## Screening crystals that contain germanium by mean nearest-neighbour distance

Which of these 16 crystals that contain germanium reaches a mean nearest-neighbour distance of 2.427 Å? A miss of up to 0.050 Å is allowed. We compute the mean nearest-neighbour distance of one candidate after another, using r2SCAN+rVV10 in VASP. We start from the mean atomic mass, which is known for all candidates:

\begin{tabular}{lr}
\hline
candidate & mean atomic mass (u) \\
\hline
CrCo2Ge (Heusler) & 60.6 \\
MgGe4SnO6 (Pmm2) & 44.1 \\
GeSnS2 (P4mm) & 63.9 \\
SiGe3O8 (Pmmm) & 31.2 \\
Si2GeO6 (C2) & 25.0 \\
HfGeO3 (cubic perovskite) & 59.8 \\
GeSiC2 (P-4m2) & 31.2 \\
SiGe2C (P-4m2) & 46.3 \\
Si4Ge2SnC3 (Imm2) & 41.2 \\
GeSb2Te4 (R3m) & 118.1 \\
Ge3Bi2Te4Se2 (R3m) & 118.6 \\
GeH4 (Cmcm) & 15.3 \\
Ge2BiSbTe5 (P3m1) & 123.8 \\
GeSnS2 (Cm) & 63.9 \\
TaSi3Ge2C2 (P3m1) & 54.3 \\
Ge4Sn4Se7S (P1) & 84.4 \\
\hline
\end{tabular}

Among crystals that contain germanium, a higher mean atomic mass mostly goes with a larger mean nearest-neighbour distance. We use this to choose the next candidate. Si4Ge2SnC3 comes first. Its mean nearest-neighbour distance is 2.025 Å. This is below the target. Next comes GeSnS2 (P4mm), whose mean atomic mass is higher: 63.9 u. It gives 2.586 Å. A straight line through the last two results puts the target at a mean atomic mass of about 57.5 u. Of the candidates left, HfGeO3 comes nearest, at 59.8 u, and it gave 2.196 Å. Too low. The next candidate should have a higher mean atomic mass. We take CrCo2Ge (60.6 u), which gives 2.459 Å. That matches 2.427 Å. The search ends after four runs.